For VCr3Si4 (R3), the biaxial strain in the (0001) plane is sought that yields a volume per atom of 12.84 Å³, with a tolerance of 0.02 Å³. Answers are obtained from PW91 calculations carried out with GPAW 26.7.0. The set of settings at which runs were possible comprises 0, +0.8, +1.6 and +2.4 % and no others.

The search starts at 0 % and returns 12.47 Å³. The value obtained so far is too low. Since stretching a crystal usually gives it more volume, the next run used +1.6 %, which gave 12.72 Å³. A straight line through the last two runs reaches the target at approximately +2.37 %. The nearest available setting, +2.4 %, gives 12.85 Å³. This value lies within the tolerance, and the search therefore ends after three runs.